## Selection by volume per atom from crystals that contain carbon

For 15 crystals that contain carbon I look for a volume per atom of 20.8 Å³, allowing 0.5 Å³. The volume per atom is calculated in the unnamed code with PBE, one candidate after another. Each candidate's mean atomic mass is given below. These values are known before the search starts.

| candidate | structure | mean atomic mass (u) |
|---|---|---|
| SiC | P-4 | 20.0 |
| Cr2AlC | P6_3/mmc | 35.7 |
| Si5C | P-62m | 25.4 |
| Na2C3 | R-3m | 16.4 |
| BiC2 | P6/mmm | 77.7 |
| Os2SiC2 | P6mm | 86.5 |
| Si2C3 | P6/mmm | 18.4 |
| Pd3PbC | Pm-3m | 107.7 |
| Ti2C5 | P6/mmm | 22.3 |
| Fe3PdC | Pm-3m | 57.2 |
| PdC3 | Im-3m | 35.6 |
| Mg2C3 | Fmm2 | 16.9 |
| Si4Sn15C | P1 | 95.3 |
| Zr3C2 | P4/mmm | 59.5 |
| CO2 | Pn-3m | 14.7 |

The choice is guided by a trend seen earlier for crystals that contain carbon. Where the mean atomic mass is higher, the volume per atom is mostly larger as well.

1. For Si4Sn15C, the first candidate, the result is 30.4 Å³.
2. Since the result lies above the target, I choose a candidate with a lower mean atomic mass. It is Cr2AlC (35.7 u), and the result is 11.1 Å³.
3. Drawing a straight line through the two latest results, I expect the target at a mean atomic mass of roughly 65.7 u. Among those left, Zr3C2, at 59.5 u, is nearest, and I obtain 20.7 Å³.

This crystal fits 20.8 Å³, and it ends the search after three runs.